Among 11 crystals of three elements, the aim is a band gap of 0.89 eV (tolerance 0.20 eV). Candidates are calculated one by one using PBE in ABINIT 10.8.3.

For each candidate, the formation energy is known from earlier calculations and is listed below.

```
candidate                  formation energy (eV/atom)
SrTiO3 (Amm2)                                   -3.14
Sr2NCl (R-3m)                                   -1.46
TaMo2B6 (R-3m)                                  -0.42
ZrSnS4 (Imma)                                   -0.90
SrHfO3 (cubic perovskite)                       -3.30
K2AuP (Cmcm)                                    -0.50
HfTiMo2 (P2/m)                                   0.02
Sc6InN7 (C2/m)                                  -1.59
YTaO4 (P-4m2)                                   -3.02
CsSnI3 (cubic perovskite)                       -1.07
SiCO4 (P2_1)                                    -1.75
```

Earlier results for crystals of three elements show that a higher formation energy mostly goes with a smaller band gap, which guides the choice of candidates.

We start with HfTiMo2, which gives 0.00 eV. The value is too low. Next comes K2AuP, with a lower formation energy of -0.50 eV/atom, giving 0.93 eV. After two runs, this crystal is identified as the one sought.